Finding the share of Cd replaced by Ca that gives CdO (rock salt) the entropy at 298 K we want

We want the share of Cd replaced by Ca at which the entropy at 298 K of CdO (rock salt) reaches 22.7 J/(K·mol of atoms), within 0.4 J/(K·mol of atoms), and we find it with PET-OMAD-S calculations in UPET 0.3.1. Here the calculations cover 0, 25, 50, 75 and 100 % and no other settings.

Our first try is at 25 %, and it comes out at 26.8 J/(K·mol of atoms). That lands above the target. To see which way to go, we run a second time at 75 % and get 22.9 J/(K·mol of atoms). This one lands close enough to 22.7 J/(K·mol of atoms), inside the tolerance, and the search ends.